Determination of the thickness of a film with (100) faces at which CoPd (Pmmn) attains a target mean nearest-neighbour distance

It was to be determined at which thickness of a film with (100) faces the mean nearest-neighbour distance of CoPd (Pmmn) comes to 2.408 Å within 0.001 Å. Calculations were performed with VASP at the PBEsol level. For this search, computations are limited to the settings 4, 5.3, 6.6 and 7.9 Å.

The first run, at 7.9 Å, gave 2.429 Å. A value above the target was obtained in the first run, which used a setting at one end of the range. The search is therefore continued on the one remaining side, with 6.6 Å. The result is 2.427 Å.

The last step went in the right direction but not far enough. The next run was therefore made further on, at 4 Å, and gave 2.408 Å. The tolerance is met, and the search is concluded with three runs in total.